Ta4Nb3C7 (R3m): finding the biaxial strain in the (0001) plane that gives the wanted strain normal to the plane

Here we look for a biaxial strain in the (0001) plane that brings the strain normal to the plane of Ta4Nb3C7 (R3m) to 1.0 %. The tolerance is 0.2 %. The runs use PET-OMat-S in UPET. Pick from -2, -1, +1 and +2 %. Those are the only settings we can run.

The first try is at +2 %, and it gives −1.7 %. With the value too low, we look to what we know: a crystal that is stretched in a plane usually gets thinner across it. This points to +1 %, which gives −0.9 %.

Using a straight line through the last two runs, we expect the target near −1.4 %. The closest setting is −1 %, and it gives 0.9 %. That falls within the tolerance. We are done after three runs.